Which of 12 crystals that contain cadmium has a formation energy of -0.665 eV/atom, within 0.050 eV/atom? We calculate the formation energy for one candidate at a time, with PBEsol in VASP. Each candidate's mean atomic mass is known in advance. It is listed below.

| candidate | structure | mean atomic mass (u) |
|---|---|---|
| Ga2Cd3SnO8 | Cm | 51.67 |
| Cd2SeO | R-3m | 79.95 |
| ZnCd3HgSe5 | Cm | 99.81 |
| KCdCl3 | cubic perovskite | 51.57 |
| In2CdSnAs3P | P1 | 89.56 |
| Al8Cd2NiPt | P2/m | 57.87 |
| Cd5HgTeSe5 | P3m1 | 107.09 |
| ZnCdHgSe3 | C222 | 102.55 |
| Cd2SeS | Cc | 83.96 |
| Cd7HgTe2Se6 | Amm2 | 107.28 |
| ZnCdW2O6 | R3 | 64.15 |
| Zn2Cd6Se5S3 | R3m | 81.02 |

The mean atomic mass helps us here. In earlier results for crystals that contain cadmium, crystals with a higher mean atomic mass mostly also had a higher formation energy.

We begin with Cd2SeS and obtain -0.584 eV/atom. The value is above the target. Next comes Cd2SeO, whose mean atomic mass is lower at 79.95 u. The result is -0.632 eV/atom. With this crystal the search is complete.